# Finding a crystal with a set ionisation energy among films that contain gallium

Our task is to find, among 14 films that contain gallium, a crystal whose ionisation energy is 5.70 eV, within 0.04 eV. Each candidate is calculated in turn with HSEsol, using VASP 6.6.1. The atomic positions and cell shapes come from an earlier relaxation with PBE. The band gap of each candidate is known from earlier calculations and is listed below.

| candidate | crystal structure | film | band gap (eV) |
|---|---|---|---|
| AlGa2As3(100) | I-4m2 | 6.1 Å | 0.907 |
| AlGa2Sb3(100) | Imm2 | 4.4 Å | 1.749 |
| AlGaSbAs(11-20) | P3m1 | 6.3 Å | 1.000 |
| GaInSb2(11-20) | R3m | 4.5 Å | 1.592 |
| CaGa2P2(11-20) | P6_3/mmc | 7.7 Å | 0.569 |
| GaIn2SbAs2(11-20) | P3m1 | 6.6 Å | 0.893 |
| ScAlGaN3(010) | Imm2 | 6.6 Å | 3.034 |
| Ga2SbAs(11-20) | P3m1 | 8.4 Å | 1.630 |
| GaInAs2(11-20) | R3m | 4.2 Å | 2.188 |
| GaCuSe2(110) | I-42d | 12.0 Å | 1.754 |
| LiGaTe2(110) | I-42d | 9.1 Å | 2.552 |
| Ga4InAs5(100) | Imm2 | 4.1 Å | 2.206 |
| GaIn2As3(11-20) | P3m1 | 10.7 Å | 1.233 |
| GaCuS2(110) | I-42d | 7.6 Å | 2.494 |

Earlier results for films that contain gallium show that those with a larger band gap mostly have a higher ionisation energy. We use this to guide the choice.

We begin with AlGa2Sb3(100), for which the calculation gives 5.43 eV. This is too low, so we turn to a crystal with a larger band gap: GaInAs2(11-20), whose band gap is 2.188 eV. It gives 5.66 eV. The search is finished, since this crystal comes close enough to 5.70 eV. It took two runs.